The biaxial strain in the (001) plane is sought at which the volume per atom of BaCaHfTiO6 (I-4) comes to 12.154 Å³, within 0.030 Å³. The volume per atom is calculated with LDA in VASP. Only the settings -4.5, -3, -1.5 and 0 % are available for calculation.

Run 1 (0 %): 12.388 Å³.

The value is too high. Given that stretching a crystal usually gives it more volume, the appropriate next setting is −3 %. The run with −3 % gives 11.914 Å³.

The last two runs, joined by a straight line, put the target near −1.5 %. Run at −1.5 %, the closest available: 12.144 Å³.

That meets the target of 12.154 Å³ within the tolerance, so no further run is needed.

The following table gives every run above, in chronological order.

| strain (%) | volume per atom (Å³) |
|---|---|
| 0 | 12.388 |
| −3 | 11.914 |
| −1.5 | 12.144 |